The question is at which pressure the maximum zone-centre phonon frequency without LO shift of H3C8N2O2 (P2_1) reaches 3248.94 cm⁻¹, to within 5.00 cm⁻¹. Calculations with the unnamed plane-wave code at the rVV10 level are used to answer it. Calculations are, however, available only at 0, 1.5, 3 and 6 GPa, so the answer must be drawn from these settings alone.

Starting at 6 GPa, one obtains 3294.60 cm⁻¹. At the extreme setting tried first, the value came out too high. This leaves only the settings on one side of it, and of these 3 GPa is the next to be tried, yielding 3251.40 cm⁻¹. As this is within the tolerance of the target, the search is complete, having required two runs in all.